The task is to find, among 13 single layers, one whose ionisation energy is 5.11 eV to within 0.10 eV. Each candidate is calculated separately with LDA in PySCF. All crystal structures had first been relaxed with r2SCAN+rVV10, and the calculations start from these. For each candidate the band gap is already known from earlier calculations:

| candidate | band gap (eV) |
|---|---|
| Sn3Se3S | 0.3 |
| MoO3 | 1.7 |
| SnO | 2.5 |
| WS2 | 1.9 |
| GeSnSeS | 1.0 |
| Ge2Sb2S5 | 0.6 |
| BN | 4.6 |
| SnSe | 1.0 |
| GeO | 2.1 |
| Ge2Sb2Se5 | 0.5 |
| PbBr2 | 2.7 |
| Ge4TeSe3 | 1.1 |
| MoTe2 | 1.1 |

Among single layers, a larger band gap mostly goes with a higher ionisation energy, according to earlier results. We use this to choose the next candidate. The first candidate is GeO, with an ionisation energy of 5.57 eV. Since the value is too high, we choose MoO3, whose band gap is smaller, at 1.7 eV. Its result is 8.74 eV. For MoO3, the value went the wrong way, contrary to the rule of thumb. The band gap clearly does not decide everything, and we go on. To bring the value down, we pick a crystal whose band gap is smaller: Sn3Se3S, at 0.3 eV. The result is 5.10 eV. Sn3Se3S meets the target with 5.10 eV, after three runs.